Among 11 crystals of space group Amm2, which one reaches an effective hole mass of 0.423 mₑ, to within 0.050 mₑ? Candidates are calculated one by one with PBEsol in VASP.

Below, the candidates are listed with their minimum direct gap, taken from earlier calculations.

```
candidate	minimum direct gap (eV)
TaBiSb2O10	1.057
Ba3SrZr2O8	3.132
Sc5GaN6	1.506
MgZn2CdO4	0.662
La2YAlO6	3.041
KTi2BiO6	2.841
Sc3Al2BN6	1.275
MgPbO2	1.244
BaSrZn2S2O2	2.365
CdPb3Te3Se	0.487
Ba2ZrGeO6	2.456
```

Among crystals of space group Amm2, the minimum direct gap and the effective hole mass have mostly risen together in earlier results: where the minimum direct gap is larger, the effective hole mass is usually larger. The search uses this as a guide.

I start with CdPb3Te3Se, which gives 0.092 mₑ.

Below target. The next choice is TaBiSb2O10, with a larger minimum direct gap of 1.057 eV, giving 3.023 mₑ.

A straight line through the last two results puts the target at a minimum direct gap of about 0.551 eV. Of those left, MgZn2CdO4 comes nearest (0.662 eV). It gives 0.471 mₑ.

The search is complete after three runs, since this crystal is the one that was looked for.